Zn2CdS3 (P3m1): reaching a target volume per atom by varying the strain along [11-20] under uniaxial stress

For Zn2CdS3 (P3m1), the task is to find the strain along [11-20] under uniaxial stress at which the volume per atom comes to 21.604 Å³, give or take 0.030 Å³. The runs were done with Stillinger-Weber in LAMMPS 22 Jul 2025. Since the calculations can only be done at -3, -1.5, 0, +1.5 and +3 %, the question really comes down to which of these settings gets closest.

Starting at 0 %, the value is 21.354 Å³. The current result is too low, and stretching a crystal usually gives it more volume. Putting those two together, the next setting to try was +3 %. It gave 21.612 Å³.

Since this is within the tolerance, the search is finished, with two runs in total. To hit 21.604 Å³ exactly, interpolation between the runs suggests a setting near +2.91 %.